Which of 13 point defects in crystals that contain tin has a change in volume per atom of 1.31 %, within 0.20 %? The change in volume per atom is calculated for one candidate at a time with PBE+D3(BJ) in VASP 6.6.1.

The table below lists the distance to the site's neighbours of the candidates, as obtained in earlier calculations.

```
candidate   crystal structure                                             defect  mean distance to neighbours (Å)
TiNbSn2S8                P3m1                         In-doped, cell of 36 atoms                             2.58
HfSn4Se3S7                 Cm                         As-doped, cell of 30 atoms                             2.73
VSn4Se5S5                  Cm                                             20% Cl                             2.68
Sn2SeS3                  P3m1                         Ga-doped, cell of 36 atoms                             2.50
ZrSnS4                  P-3m1                         As-doped, cell of 36 atoms                             2.73
TiSnTeS3                 P3m1  8.33% P, −0.5% biaxial strain in the (0001) plane                             2.55
TiSn2Se5S                  Cm                         Bi-doped, cell of 27 atoms                             2.83
HfSnS4                   P3m1                          P-doped, cell of 24 atoms                             2.57
SnS2                   P6_3mc                         Se-doped, cell of 24 atoms                             2.69
HfSn3S8                  P2/m                                           12.5% As                             2.79
HfTiSn2S8                  Cm                         Bi-doped, cell of 24 atoms                             2.68
Sn3Se4S2                 P3m1                                             25% Cl                             2.85
PtSnSe3S                   Pm                                             25% Al                             2.54
```

Among point defects in crystals that contain tin, a larger distance to the site's neighbours has mostly gone together with a larger change in volume per atom in earlier results, and the choice of candidates is guided by this.

The search begins with Ga-doped Sn2SeS3. Its change in volume per atom is -2.93 %. The value falls short of the target, so we turn to a larger distance to the site's neighbours and calculate HfSn3S8 with 12.5% As (2.79 Å), which yields 0.86 %. A linear estimate from the last two results places the target near a distance to the site's neighbours of 2.82 Å. The closest remaining candidate is Bi-doped TiSn2Se5S (2.83 Å), which yields 1.37 %. No further crystals need to be examined, since this one meets the target within the tolerance.